**Which strain along [0001] under uniaxial stress brings GaInBP3 (P3m1) to the target isotopically pure lattice thermal conductivity at 300 K?**

Using PET-OMat-S+D3(BJ) in UPET, we look for the strain along [0001] under uniaxial stress at which GaInBP3 (P3m1) has an isotopically pure lattice thermal conductivity at 300 K of 6.4 W/(m K), give or take 0.1 W/(m K). The settings we can compute are limited to -3, -2, -1 and 0 %.

Our first run is at 0 % and gives 9.1 W/(m K).

A first run at the outermost setting gave a value that was too high. The only way to go from there is toward the other end, so we tried −2 % next and got 7.7 W/(m K).

Drawing a straight line through the last two results puts the target at about −3.9 %. We run at −3 %, the closest setting available, and get 6.4 W/(m K).

That is inside the tolerance for a target of 6.4 W/(m K), so we stop after three runs.